For 13 films that contain sulfur, the ionisation energy is not yet known. The crystal that reaches 5.44 eV, within 0.06 eV, is located by calculating the candidates successively with PBEsol in VASP. For each of the candidates, the band gap is already known from previous calculations and is shown below.

```
candidate	crystal structure	film	band gap (eV)
Zn4CdSeS4(11-20)	R3m	3.9 Å	2.52
In2S3(0001)	R-3c	8.8 Å	1.75
Zn5TeS4(100)	I-4m2	7.8 Å	1.42
GaCuS2(110)	I-42d	7.5 Å	1.48
ZnIn4P4S(11-20)	R3m	6.2 Å	0.62
ZrS2(001)	P2_1/c	15.6 Å	0.88
ZnHgS2(11-20)	P3m1	7.9 Å	1.54
ZnGaPS(11-20)	R3m	3.8 Å	2.45
GaInS3(10-10)	R32	5.5 Å	1.95
ZnS(11-20)	P6_3mc	9.5 Å	2.56
Pb2TeS(010)	C2/m	11.0 Å	0.17
RhSbS(001)	P2_13	12.0 Å	0.25
Hg2SeS(110)	Pmc2_1	7.4 Å	0.61
```

Within films that contain sulfur, earlier calculations show that a higher ionisation energy mostly accompanies a larger band gap. Candidates are chosen with this in mind. Starting with GaInS3(10-10), one obtains an ionisation energy of 6.37 eV. As the result exceeds the target, the next candidate should have a smaller band gap. ZnIn4P4S(11-20), with 0.62 eV, gives 5.26 eV. On a linear estimate from the two most recent results, the target corresponds to a band gap near 0.84 eV. The closest remaining candidate is ZrS2(001), at 0.88 eV. Its result is 5.42 eV. The search thus ends with this crystal, whose value matches the target of 5.44 eV within the tolerance.